Target: an elastic constant C11 of 143 GPa, within 9 GPa, among 12 crystals that contain niobium. Each candidate is calculated separately with PET-OMat-S in UPET 0.3.1. The formation energy of each candidate, known from earlier calculations, is listed below.

```json
[
  {"candidate": "TiNb2Cu6Pt", "structure": "P4mm", "formation energy (eV/atom)": -0.0746},
  {"candidate": "TaNb4C5", "structure": "P-6m2", "formation energy (eV/atom)": -0.1564},
  {"candidate": "Ti2NbSiC2", "structure": "P-6m2", "formation energy (eV/atom)": -0.7755},
  {"candidate": "NbSi2C3", "structure": "P3m1", "formation energy (eV/atom)": 0.0226},
  {"candidate": "HfNbN2", "structure": "P-6", "formation energy (eV/atom)": -1.3559},
  {"candidate": "NbSn2B", "structure": "R3m", "formation energy (eV/atom)": 0.2101},
  {"candidate": "NbNiSi4", "structure": "R-3m", "formation energy (eV/atom)": -0.2783},
  {"candidate": "TaNbWC3", "structure": "P3m1", "formation energy (eV/atom)": -0.3056},
  {"candidate": "Nb3W", "structure": "P4/mmm", "formation energy (eV/atom)": 0.0011},
  {"candidate": "NbSiC2", "structure": "P-4m2", "formation energy (eV/atom)": 0.2040},
  {"candidate": "Nb7Fe6", "structure": "R-3m", "formation energy (eV/atom)": -0.0848},
  {"candidate": "HfNbSiC", "structure": "P4/mmm", "formation energy (eV/atom)": -0.0984}
]
```

For crystals that contain niobium, earlier results indicate that the elastic constant C11 is mostly lower when the formation energy is higher. This is used to select candidates.

TaNbWC3 is taken first. Result: 535 GPa. This is too high, so a crystal with a higher formation energy is next: NbSn2B, with a formation energy of 0.2101 eV/atom. It gives 141 GPa. This is within the tolerance of the target, so this crystal is the one sought.